Finding the pressure that gives Al2CuAuSe4 (I-4) the wanted mean nearest-neighbour distance

The goal is a mean nearest-neighbour distance of 2.412 Å for Al2CuAuSe4 (I-4), with a tolerance of 0.002 Å, and the setting we vary is the pressure. Each run is an HSE06 calculation in VASP. The set of possible runs is limited to 0, 1, 2 and 4 GPa.

Our first setting is 0 GPa, and it gives 2.433 Å.

The value so far is too high. We know that pressure usually brings the atoms closer together, so the next setting should lie on the side that corrects this. That points to 1 GPa, which gives 2.422 Å.

A linear estimate from the last two points puts the target near 1.9 GPa. So we go to 2 GPa, the closest available setting, and get 2.412 Å.

So the answer is 2 GPa, where the result is 2.412 Å. It took three runs to get there.